Here is how I searched the 12 crystals of space group Cmmm for one with a band gap of 0.5 eV, to within 0.1 eV. Each band gap was calculated separately with SCAN in VASP.

Each candidate's mean nearest-neighbour distance was already available from earlier calculations, and the table below lists them.

```
candidate  mean nearest-neighbour distance (Å)
FeCo                                    2.4396
BaMgC4                                  1.6868
Sr4MgZnN4                               2.1640
La2YTaO7                                2.1446
Ta3RuO8                                 1.9941
GePbO4                                  1.9413
CaMgC4                                  1.6073
AgW                                     2.6472
Si2SnPbO8                               1.8406
HfSi2SnO8                               1.8346
LaNbO4                                  2.0472
NbW2MoSi8                               2.6096
```

Earlier results for crystals of space group Cmmm show that those with a larger mean nearest-neighbour distance mostly have a smaller band gap, and I used this to guide the choice. The search began with Si2SnPbO8, at 1.4 eV. Since the result was above the target, I moved to LaNbO4, with a larger mean nearest-neighbour distance of 2.0472 Å, and got 2.4 eV. The result for LaNbO4 moved away from the target, against the rule of thumb, so the mean nearest-neighbour distance is clearly not all that counts. I carried on with the search from there. Since the result was above the target, I moved to NbW2MoSi8, with a larger mean nearest-neighbour distance of 2.6096 Å, and got 0.0 eV. A linear estimate from the last two results gives a mean nearest-neighbour distance of roughly 2.4924 Å, so I took FeCo, the nearest of those left at 2.4396 Å, and got 0.0 eV. Being too low, the result pointed to a crystal with a smaller mean nearest-neighbour distance. That was Sr4MgZnN4, at 2.1640 Å, with a result of 0.5 eV. This is therefore the crystal the search was meant to find, reached after five runs.